Finding the pressure that gives Nb6PbS16 (Amm2) the wanted lattice parameter c

We look for the pressure that gives Nb6PbS16 (Amm2) a lattice parameter c of 17.34 Å, within 0.02 Å. Each run is an r2SCAN calculation in the unnamed code. Only the settings 0, 1, 2 and 4 GPa can be used for the runs.

The first run is at 0 GPa. It gives 17.50 Å. The value so far is too high. Since pressure usually shortens the lattice parameters, we move to 2 GPa. It gives 17.19 Å. A straight line through the last two points crosses the target near 1.0 GPa. The closest setting we can run is 1 GPa. It gives 17.34 Å. This is within the tolerance, so the search ends.